The target is an ionisation energy of 5.66 eV, within 0.06 eV, among 15 films with (10-10) faces. Each candidate's ionisation energy is calculated in turn with PBE in VASP. Before these calculations, the structures were relaxed with PBEsol, a different method.

Below is the band gap of each candidate, taken from earlier calculations.

| candidate | crystal structure | film | band gap (eV) |
|---|---|---|---|
| Al6SeC3S2(10-10) | P31m | 15.5 Å | 1.503 |
| BN(10-10) | wurtzite | 6.6 Å | 4.412 |
| Ti2InN3(10-10) | P-3m1 | 5.3 Å | 0.876 |
| SiC(10-10) | P6_3mc | 8.0 Å, H-capped | 2.752 |
| AlIn3N4(10-10) | – | 12 Å, Al at the surface | 0.495 |
| ZnSe(10-10) | wurtzite | 10.3 Å | 1.769 |
| InN(10-10) | – | 12 Å, In at the surface | 0.217 |
| CdTe(10-10) | P3_121 | 17.0 Å | 0.720 |
| AgCl(10-10) | wurtzite | 10.9 Å | 1.567 |
| MgO(10-10) | – | 12 Å, Mg at the surface | 3.139 |
| SiGe3(10-10) | P6_3mc | 10.3 Å, H-capped | 0.785 |
| HgTe(10-10) | wurtzite | 12.0 Å | 0.401 |
| MgZnCdTe3(10-10) | P6_3mc | 11.6 Å | 1.610 |
| Ge(10-10) | P6_3/mmc | 13.9 Å, H-capped | 0.483 |
| CdS(10-10) | wurtzite | 14.3 Å | 1.442 |

Earlier results for films with (10-10) faces point to a rule that holds for most of them: a larger band gap goes with a higher ionisation energy. The candidates were picked on that basis.

1. First candidate: Al6SeC3S2(10-10), giving 4.67 eV.
2. The result is below the target, so I took SiC(10-10), with a larger band gap of 2.752 eV. It gives 5.03 eV.
3. Below the target. BN(10-10) has a larger band gap, 4.412 eV, and gives 5.67 eV.

That meets the target of 5.66 eV, and the search stops after three runs.